Which of the crystals that contain tellurium meets a target band gap?

Using GPAW at the PBEsol level, we calculate the band gap of 14 crystals that contain tellurium one at a time until a value of 0.6 eV, within 0.1 eV, is found. The crystal structures had previously been relaxed with r2SCAN.

For each candidate, the mean atomic mass is available in advance and is shown below.

| candidate | structure | mean atomic mass (u) |
|---|---|---|
| TiPdTe4 | P-3m1 | 110.78 |
| Zn3CdTeSe2S | Cm | 78.27 |
| ZnTe | zinc blende | 96.49 |
| CdHgTeS | Pmm2 | 118.16 |
| ZnCu2GeTe4 | I-4 | 96.94 |
| ZnCdPb10Te12 | C2/m | 157.54 |
| MgCdHgTe3 | Imm2 | 120.02 |
| HgTe | rock salt | 164.09 |
| Mg2ZnCdHg2Te6 | Pmm2 | 116.10 |
| Sn2TeS | P4/mmm | 99.27 |
| Zn2AlCuTe4 | I-42m | 91.46 |
| Li2YSbTeSe3 | Pm | 73.63 |
| BaMgTe2O7 | Ama2 | 48.08 |
| MgCdHg2Te4 | Pmm2 | 131.04 |

In the case of crystals that contain tellurium, earlier work shows that a higher mean atomic mass is largely associated with a smaller band gap, and the search is steered accordingly.

The first candidate, ZnTe, gives a band gap of 1.2 eV. The result is above the target, so MgCdHgTe3, with a higher mean atomic mass of 120.02 u, is calculated next and gives 0.5 eV. The result agrees with 0.6 eV within the tolerance, so this crystal is the one sought.